### Setting the strain normal to the plane of Al2Ru (Fddd) by varying the biaxial strain in the (001) plane

Calculations with r2SCAN in the unnamed plane-wave code are used to find the biaxial strain in the (001) plane at which Al2Ru (Fddd) has a strain normal to the plane of -0.481 %, to within 0.100 %. Calculations are available for -2, -1, +1 and +2 % only.

At +2 %, the first run yields -0.960 %. So far the value is too low. +1 % is tried next, since a crystal that is stretched in a plane usually gets thinner across it. It gives -0.483 %. With this, the tolerance is satisfied. In total, two runs were made.